The aim is to find the biaxial strain in the (0001) plane at which CdSnF6 (R-3) has a volume per atom of 15.14 Å³, to within 0.03 Å³. Each trial setting is calculated with PBE+D3 using SIESTA. Runs are available at -1.2, 0, +1.2 and +2.4 % and at no other settings.

Starting at 0 %, we get a result of 14.83 Å³. The value obtained so far is too low. Since stretching a crystal usually gives it more volume, the next run uses +1.2 %, which gives 15.00 Å³. The linear estimate from the last two runs is about +2.2 %. The nearest setting we can use is +2.4 %, and it gives 15.15 Å³. The result is close enough to the target of 15.14 Å³, and no further runs are needed.